### The electron affinity of SrCl2 (Pnnm) as a function of thickness of a film with (010) faces

At which thickness of a film with (010) faces does the electron affinity of SrCl2 (Pnnm) come to 2.04 eV, within 0.01 eV? We answer this with r2SCAN+D3(BJ) calculations in VASP 6.6.1. Structural relaxation had been carried out with PBEsol before the present calculations. Calculations are available only at 6.6, 10, 13.3 and 16.6 Å.

The calculation at 13.3 Å, the starting point, gives 2.09 eV. The value is too high. One run cannot indicate the direction, so we add a second run at 16.6 Å, which gives 2.12 eV. The last step moved in the wrong direction, so the next run is at 6.6 Å, on the other side. It gives 1.99 eV. The runs at 6.6 Å and 13.3 Å enclose the target. We therefore choose 10 Å, between them, which gives 2.05 eV. The result meets the target of 2.04 eV within the tolerance, ending the search after four runs.